We have 13 crystals that contain iodine and want the one whose formation energy is -1.565 eV/atom, give or take 0.050 eV/atom. Each candidate is calculated separately with PET-OMat-S+D3(BJ) in UPET. Here are the volumes per atom of the candidates, taken from calculations done before:

```
candidate     structure  volume per atom (Å³)
InI                Cmcm                  35.8
Cs4ZrHfIBr11         Cm                  36.6
CrI2             Cmc2_1                  31.8
Sb2S2IBr         Pmn2_1                  27.5
Be2PI              P3m1                  19.6
Cd2AsI              R3m                  33.0
MgAlSe2I           P2/m                  26.7
MgGaSe2I           P2/m                  27.1
Rb2SnPbI6        P4/mmm                  48.3
Cs4ZrHfI12         R-3m                  43.5
Rb2GeSnIBr5        Pmmm                  37.3
ZrPI               P3m1                  26.7
SbSI               Pnma                  28.9
```

What helps in picking candidates is that, for crystals that contain iodine, earlier results mostly pair a larger volume per atom with a lower formation energy.

I started with MgGaSe2I, which gives -0.622 eV/atom.

To bring the value down, the next candidate needs a larger volume per atom. That is Rb2GeSnIBr5, with 37.3 Å³, which gives -1.328 eV/atom.

Drawing a straight line through the last two points, the target sits near a volume per atom of 40.7 Å³. The closest remaining crystal is Cs4ZrHfI12, at 43.5 Å³, which gives -1.579 eV/atom.

So this crystal is the one, found after three runs.